Target: a substitution energy of 3.733 eV, within 0.300 eV, among 14 nitrogen-doped crystals. Each candidate is calculated with r2SCAN in the unnamed plane-wave code, one after the other. Values of the change in volume per atom, known from earlier calculations, are available for every candidate:

| candidate | crystal structure | defect | change in volume (%) |
|---|---|---|---|
| AgSbS | Pnma | N-doped, cell of 24 atoms | -3.8 |
| MgVO3 | Cmcm | N-doped, cell of 40 atoms | 0.0 |
| TaNb2SiC4 | P3m1 | N-doped, cell of 32 atoms | -0.5 |
| Y2BiO2 | I4/mmm | N-doped, −0.75% biaxial strain in the (001) plane, cell of 25 atoms | 2.3 |
| Na2SO4 | Fddd | N-doped, cell of 28 atoms | 1.2 |
| YPO4 | I4_1/amd | N-doped, cell of 36 atoms | 0.7 |
| CaFe2Si4O12 | C2 | N-doped, cell of 38 atoms | -0.3 |
| Ti3C2F | P-4m2 | N-doped, cell of 24 atoms | -0.6 |
| InCu7O4 | C2/m | N-doped, cell of 36 atoms | -1.5 |
| Ca2PtO4 | Pbam | N-doped, cell of 28 atoms | 0.2 |
| La2O3 | P6/mmm | N-doped, cell of 30 atoms | 0.8 |
| Ga2O3 | C2/m | N-doped, cell of 30 atoms | 0.8 |
| NbWSi2C4 | P3m1 | N-doped, cell of 32 atoms | -0.6 |
| Ti8C5 | R-3m | N-doped, cell of 52 atoms | -0.4 |

Earlier results for nitrogen-doped crystals show that those with a larger change in volume per atom mostly have a higher substitution energy. The search uses this to choose the next candidate.

1. The search starts with N-doped YPO4, which gives 5.265 eV.
2. To lower the result, the search moves to a smaller change in volume per atom, choosing N-doped MgVO3 (0.0 %). Its result is 3.549 eV.

This crystal meets the target of 3.733 eV, found after two runs.